Here we want to know what share of Ge replaced by P brings the lattice parameter c of Ge4Sn (C2/m) to 10.180 Å, within a tolerance of 0.020 Å. Each step is a calculation with GFN1-xTB using tblite. In this tutorial, the only settings we can run are 0, 4.17, 6.25 and 12.5 %.

Starting at 12.5 %, the result is 9.792 Å.

At this point the search has one direction open: the first run used an end setting and its value was too low. So 4.17 % is next, and it gives 10.054 Å.

From the last two runs, a linear estimate puts the target at roughly 0.2 %. We take 0 %, the nearest available setting, and obtain 10.168 Å.

Since this lies within the tolerance, no further runs are needed.